CdF2 (fluorite): pressure required for a given minimum optical phonon frequency

At which pressure does the minimum optical phonon frequency of CdF2 (fluorite) come to 271 cm⁻¹, within 3 cm⁻¹? This is determined by calculations with PBEsol in VASP. The available settings are limited to 0, 3, 6, 9 and 12 GPa, and no runs are possible in between.

The first run, at 0 GPa, gives 223 cm⁻¹. Setting 3 GPa was chosen next. The first run, at the end of the available range, had given a value below the target, which leaves only settings on one side. The run with 3 GPa gives 241 cm⁻¹. Fitting a straight line to the last two results puts the target near 8.0 GPa. A run at 9 GPa, the nearest available setting, yields 270 cm⁻¹. The search ends here, since the result is close enough to the target. Total: three runs.